The question here is at which strain along [100] under uniaxial stress the density of KInSeO (Pmm2) reaches 3.95 g/cm³, within 0.01 g/cm³, and we answer it with MACE-MPA-0 calculations in MACE 0.3.16. Because runs can only be done at -2.4, -1.2, 0, +1.2 and +2.4 %, the question has to be settled at one of these settings.

The search begins at 0 %, where the value is 3.93 g/cm³. Our current value is too low. Physics points the way here: stretching a crystal usually lowers its density. Following that, we moved to -1.2 % and obtained 3.95 g/cm³. The result is within the tolerance, which completes the search after two runs.